At which strain along [100] under uniaxial stress does the volume per atom of BiSb3Te3Se3 (R3m) come to 30.69 Å³, within 0.02 Å³? This was determined from PBE+D3 calculations in SIESTA 5.4.2. The available settings are limited to -1.6, -0.8, 0, +0.8 and +1.6 %.

Starting at 0 %, the result is 30.72 Å³.

The value so far is too high. Since stretching a crystal usually gives it more volume, the next run uses -1.6 %, which gives 30.55 Å³.

Since the target falls between the values obtained at -1.6 % and 0 %, a run at -0.8 % was made, giving 30.64 Å³.

No available setting reaches the target of 30.69 Å³ within tolerance. It is bracketed by the neighbouring settings -0.8 % and 0 %, of which 0 % is closer, with 30.72 Å³. From a straight line between the two results, the target would be met at about -0.30 %.

The table below lists every run mentioned above, in the sequence in which the runs were made.

<table>
<tr><th>strain (%)</th><th>volume per atom (Å³)</th></tr>
<tr><td>0</td><td>30.72</td></tr>
<tr><td>-1.6</td><td>30.55</td></tr>
<tr><td>-0.8</td><td>30.64</td></tr>
</table>